Task: among 12 crystals of 6 elements, find one with a transverse speed of sound of 1.74 km/s, within 0.08 km/s. Method: MACE-MPA-0. Program: MACE. One candidate per run. For each candidate, earlier calculations provide the mean nearest-neighbour distance. These values are listed below.

```
candidate         structure  mean nearest-neighbour distance (Å)
Li4TaNbVBiO12            R3                                 1.94
Cd2Cu2Ag2GeSnSe8         C2                                 2.50
SrLi2MgAsPO8             P3                                 1.79
SnPbBiSbCl2O4            Cm                                 2.43
SnPbBiSbCl2O4          Amm2                                 2.41
Sr4Pd8BiSbAs4P2        I4mm                                 2.70
Ti3CuAgP6TeO24           R3                                 1.64
Hf4TiSiGeSnO16         Pmmm                                 1.94
BaLi2MgAsPO8             P3                                 1.81
Ba3Zn3AsPTeO14           P3                                 1.90
Cu4Hg2GePbSe2S6          Cm                                 2.37
KLi2Ta2Nb2AgO12          R3                                 2.00
```

Among crystals of 6 elements, a larger mean nearest-neighbour distance mostly goes with a lower transverse speed of sound, according to earlier results. We use this to choose the next candidate.

The search starts with Cd2Cu2Ag2GeSnSe8. Result: 1.60 km/s.

The result is too low. Next is a crystal with a smaller mean nearest-neighbour distance: SnPbBiSbCl2O4 (Cm), with 2.43 Å. It gives 1.59 km/s.

SnPbBiSbCl2O4 (Cm) moved the value away from the target, against the rule of thumb. The mean nearest-neighbour distance alone does not decide the result. The search continues. To bring the value up, the next candidate is Cu4Hg2GePbSe2S6, whose mean nearest-neighbour distance is smaller at 2.37 Å. The result is 1.68 km/s.

This crystal is the one sought. The search ends.